# Setting the density of WO3 (ReO3 type) through the biaxial strain in the (001) plane

The task is to find the biaxial strain in the (001) plane at which WO3 (ReO3 type) has a density of 6.61 g/cm³, within 0.02 g/cm³, using PBE in GPAW 26.7.0. Calculations are available only at the following settings: 0, +1, +2 and +3 %.

The search begins at 0 %, with a result of 6.86 g/cm³.

The value so far is too high. Since stretching a crystal usually lowers its density, the next run uses +2 %, which gives 6.62 g/cm³. This is within the tolerance, which ends the search after two runs.